# Density of AlIn2Sb2As (F222) as a function of biaxial strain in the (001) plane

Using TPSS in VASP, runs at several settings of the biaxial strain in the (001) plane are made until the density of AlIn2Sb2As (F222) lies within 0.02 g/cm³ of 6.71 g/cm³. The available settings are limited to -3, -1.5, 0, +1.5 and +3 %.

The first run, at +3 %, gives 6.22 g/cm³. The value so far is too low. Since stretching a crystal usually lowers its density, the next setting is 0 %, which gives 6.46 g/cm³. A straight line through the two latest runs meets the target at roughly -3.1 %. The next run is therefore at -3 %, the nearest available setting, giving 6.70 g/cm³. With this result inside the tolerance, the search is complete after three runs.